### Rhenium-doped crystals screened for a target change in volume per atom

One candidate at a time, SevenNet-l3i5 calculations in SevenNet are used to find which of 8 rhenium-doped crystals reaches a change in volume per atom of -0.58 %, to within 0.04 %.

The table below lists the distance to the site's neighbours for each candidate, as obtained in earlier calculations.

| candidate | crystal structure | defect | mean distance to neighbours (Å) |
|---|---|---|---|
| RuSi | P2_13 | Re-doped, cell of 32 atoms | 2.7101 |
| Ta2O5 | Cmmm | Re-doped, cell of 28 atoms | 1.9558 |
| TaAgS3 | Cmcm | Re-doped, cell of 30 atoms | 2.5161 |
| Ta3NbO10 | Pmm2 | Re-doped, cell of 28 atoms | 2.0574 |
| TaNO | C2/m | Re-doped, cell of 36 atoms | 2.0075 |
| CrSi2 | P6_222 | Re-doped, cell of 27 atoms | 2.5583 |
| SrTiO3 | I4/mcm | Re-doped, cell of 40 atoms | 2.6819 |
| W2B | I4/mcm | Re-doped, cell of 24 atoms | 2.7759 |

For rhenium-doped crystals, a larger distance to the site's neighbours has mostly been found together with a larger change in volume per atom in earlier results. The next candidate was selected on this basis.

The first candidate is Re-doped RuSi. Its change in volume per atom comes out as 0.07 %.

To bring the value down, Re-doped CrSi2 is calculated (distance to the site's neighbours 2.5583 Å, smaller): 1.68 %.

Departure from the rule of thumb at Re-doped CrSi2: the result moved away from the target. More than the distance to the site's neighbours is involved. The search is continued. Since the result is too high, Re-doped Ta2O5 follows, its distance to the site's neighbours being smaller at 1.9558 Å. It gives -0.81 %.

Linear estimate: distance to the site's neighbours about 2.0115 Å. The closest remaining candidate is Re-doped TaNO, at 2.0075 Å. Result: -0.58 %.

With this result the search ends, since this crystal is the one being looked for.